A screen of crystals that contain thallium by shear modulus

The runs below search 10 crystals that contain thallium for one whose shear modulus is 59 GPa, allowing 2 GPa either way. Each run covers one candidate and uses LDA in CP2K.

For each candidate, the mean nearest-neighbour distance is already known from previous calculations. These values are listed below.

| candidate | mean nearest-neighbour distance (Å) |
|---|---|
| InTlTe3 (R3m) | 2.977 |
| Tl2Te5 (I4/m) | 2.914 |
| Tl2BiSb (P4/mmm) | 3.308 |
| TlAgSe2 (I-42d) | 2.597 |
| GaTlTeSe (R3m) | 2.641 |
| GaTlGe2Te2 (R3m) | 2.575 |
| CaTl3 (Cu3Au type) | 3.333 |
| InTlS2 (P6_3/mmc) | 2.744 |
| LaTlHg2 (Heusler) | 3.192 |
| Sc6TlSnB2 (Fm-3m) | 2.471 |

Within crystals that contain thallium, previous results show an opposite trend between the two properties: as the mean nearest-neighbour distance increases, the shear modulus mostly decreases. The next candidate is chosen with this in mind.

Tl2BiSb is calculated first, with a result of 14 GPa. To bring the result up, the search picks a crystal with a smaller mean nearest-neighbour distance: GaTlGe2Te2 (2.575 Å). It gives 20 GPa. The last result is too low, so a crystal with a smaller mean nearest-neighbour distance is next: Sc6TlSnB2, whose mean nearest-neighbour distance is 2.471 Å. It gives 70 GPa. The search ends here without a match. Judging by the results so far and by the rule that guided the search, the wanted crystal should have a mean nearest-neighbour distance between 2.471 Å and 2.575 Å, but none of the untried candidates lies in that range. The closest result was that of Sc6TlSnB2, at 70 GPa.